This report follows a search among 10 crystals that contain silicon. The target is an effective electron mass of 0.52 mₑ within 0.01 mₑ, and we calculate each candidate with PBE+D3 in SIESTA 5.4.2. We relax the crystal structures with PBEsol before these calculations. The candidates and their minimum direct gaps, known from earlier calculations, appear in the table.

```
candidate,structure,minimum direct gap (eV)
Ge2SiN4,P2_1/m,2.89
ZnCdSi2O6,Cm,1.41
Si2GeSn3N8,Pm,1.32
MgSiO3,Cm,1.51
SiGe2SnO8,Immm,1.76
Mg2SiGeN4,P2_1,3.68
ZnSiO3,Cm,1.13
K2Si2O5,I4_1/a,4.63
Mg2SiSnN4,I-4,2.60
Si3N4,P6_3/m,4.41
```

The choice follows a trend from earlier results for crystals that contain silicon: where the minimum direct gap is larger, the effective electron mass is mostly larger.

1. We start with Mg2SiSnN4, which gives 0.25 mₑ.
2. We are below the target and move to a larger minimum direct gap: K2Si2O5, at 4.63 eV, yields 0.51 mₑ.

This is the crystal in question, and the search ends after two runs.